The question here is which of 8 silver-doped crystals has a substitution energy of 0.7 eV to within 0.1 eV. We calculate the substitution energy candidate by candidate with PBEsol, using VASP.

Each candidate's distance to the site's neighbours is already available from earlier calculations, and we list these values here.

| candidate | crystal structure | defect | mean distance to neighbours (Å) |
|---|---|---|---|
| Ni3Si | Cu3Au type | Ag-doped, cell of 32 atoms | 2.5338 |
| Ba2LaTaCu2O8 | P4/mmm | Ag-doped, cell of 28 atoms | 2.1037 |
| K2Hg2BiSb | P-6m2 | Ag-doped, cell of 24 atoms | 2.7315 |
| TiSnO3 | P4mm | Ag-doped, cell of 30 atoms | 2.5367 |
| LiCdPt6 | P4/mmm | Ag-doped, cell of 32 atoms | 2.7896 |
| Mg2Al5 | I4/mmm | Ag-doped, cell of 35 atoms | 2.9175 |
| ScAuSi | P-6m2 | Ag-doped, cell of 24 atoms | 2.4906 |
| Cd3HgS4 | Amm2 | Ag-doped, cell of 32 atoms | 2.4734 |

In earlier results for silver-doped crystals, candidates with a larger distance to the site's neighbours mostly had a lower substitution energy, so we let the distance to the site's neighbours steer the search. Calculating Ag-doped Cd3HgS4 first, we find a substitution energy of 1.0 eV. Being above the target, this calls for a candidate with a larger distance to the site's neighbours. Ag-doped TiSnO3, at 2.5367 Å, gives 2.4 eV. Ag-doped TiSnO3 does not follow the rule of thumb: its result lies further from the target, so the distance to the site's neighbours is not the whole story. The search continues. Since the value is too high, the next candidate should have a larger distance to the site's neighbours. We chose Ag-doped Mg2Al5, with 2.9175 Å, and found -0.2 eV. From a linear estimate based on the last two results, the target corresponds to a distance to the site's neighbours near 2.7857 Å. The closest remaining candidate is Ag-doped LiCdPt6 (2.7896 Å), which yields 0.7 eV. That result lies within the tolerance, which makes this crystal the one sought. The search took four runs in total.